At which biaxial strain in the (001) plane does the volume per atom of TaWMo (Fmm2) come to 16.27 Å³, within 0.03 Å³? We answer this with calculations using EAM in LAMMPS 22 Jul 2025. Runs are possible only at -1.6, -0.8, 0, +0.8 and +1.6 %, and the search therefore stays within this set.

We start at 0 % and obtain 16.40 Å³. So far the value is too high. We know that stretching a crystal usually gives it more volume. The next run therefore uses −1.6 % and returns 16.10 Å³. Drawing a straight line through the last two results, we expect the target at about −0.69 %. The run at −0.8 %, the nearest setting, yields 16.25 Å³. This is close enough to the target of 16.27 Å³, and the protocol ends after three runs.